Target: a minimum direct gap of 3.478 eV for SrZr2PbO6 (Pmm2), within 0.010 eV. Variable: strain along [010] under uniaxial stress. Method: PBEsol in SIESTA. All calculations start from structures relaxed earlier with PBE. For this search, runs are limited to -3.6, -2.4, -1.2 and 0 %.

The search starts at −1.2 %, which gives 3.317 eV. The result falls short of the target, and one run gives no direction. The second run, at −2.4 %, yields 3.393 eV.

The last two runs define a straight line that meets the target at about −3.7 %. At −3.6 %, the nearest setting available, the result is 3.482 eV. This meets the target of 3.478 eV within the tolerance, and the search is complete after three runs.